Among 14 crystals of space group Pmn2_1, one is sought whose bulk modulus lies within 5.0 GPa of 94.9 GPa. Candidates are calculated one after the other, using PET-OMat-S in UPET 0.3.1. Earlier calculations provide these values of the mean nearest-neighbour distance:

| candidate | mean nearest-neighbour distance (Å) |
|---|---|
| SiCN2 | 1.5495 |
| VNiSiGe | 2.4402 |
| TiAlPdAs | 2.5455 |
| ScNbSi2 | 2.5497 |
| FeCoN | 1.8768 |
| ScNbSn2 | 2.8495 |
| ScNbGe2 | 2.6609 |
| TiAl2Pt | 2.6931 |
| TiNbO4 | 1.9914 |
| Ga2CoCu | 2.5071 |
| Pd2GePb | 2.6423 |
| TiNiSiGe | 2.4452 |
| TaNbAsP | 2.5619 |
| NbMnSi2 | 2.4355 |

For crystals of space group Pmn2_1, the bulk modulus mostly falls as the mean nearest-neighbour distance rises. Earlier results show this. The choice of the next candidate follows it. The search starts with FeCoN. The result is 224.8 GPa. The result is above the target. The next candidate should have a larger mean nearest-neighbour distance. ScNbSn2, at 2.8495 Å, gives 91.4 GPa. The crystal meets the target. No further candidates are needed.